## Tuning the density of GeSnTeSe (R3m) by share of Se replaced by S

This section records a search for the share of Se replaced by S at which the density of GeSnTeSe (R3m) equals 6.11 g/cm³ to within 0.02 g/cm³. All runs used PBEsol in the unnamed code. The answer has to come from runs at 0, 33.3, 66.7 and 100 %, as I cannot run at any other setting.

The first run, at 0 %, gives 6.27 g/cm³.

My first run used a setting at one end of the range, and its value came out too high. That leaves only the settings on one side, so I ran 66.7 % next. It gives 5.96 g/cm³.

A straight line through the two latest runs points to about 34 %. The nearest available setting is 33.3 %, where I obtained 6.11 g/cm³.

That result lies close enough to the target of 6.11 g/cm³, and the search stops after three runs.